**Finding a crystal with a set minimum direct gap among crystals that contain beryllium**

Among 10 crystals that contain beryllium, one with a minimum direct gap of 6.6 eV is sought. The tolerance is 0.2 eV. Calculations use r2SCAN in VASP 6.6.1 and cover one candidate per run. For each candidate, the mean atomic mass is already known. It is given below.

| candidate | structure | mean atomic mass (u) |
|---|---|---|
| Be3Cd3SeS5 | P3m1 | 50 |
| CsBe2BO3F2 | R32 | 28 |
| MgBeHg2Te4 | P3m1 | 118 |
| BaBe2P2 | I4/mmm | 43 |
| KNaBeF4 | P6_3 | 21 |
| Be2Cd3Se4S | I-4m2 | 70 |
| Zn2BeS3 | P3m1 | 39 |
| BeSO4 | F-43m | 18 |
| MgBeSe2 | P3m1 | 48 |
| Be4CdSe2S3 | R3m | 40 |

The choice of candidates relies on earlier results for crystals that contain beryllium. There, the minimum direct gap mostly falls as the mean atomic mass rises. Those with a higher mean atomic mass mostly have a smaller minimum direct gap.

1. First, MgBeSe2 is tried. Its minimum direct gap is 3.3 eV.
2. The last result is too low. A crystal with a lower mean atomic mass is next. This is BeSO4, with a mean atomic mass of 18 u. It gives 6.8 eV.

BeSO4 meets the target with 6.8 eV. The search took two runs.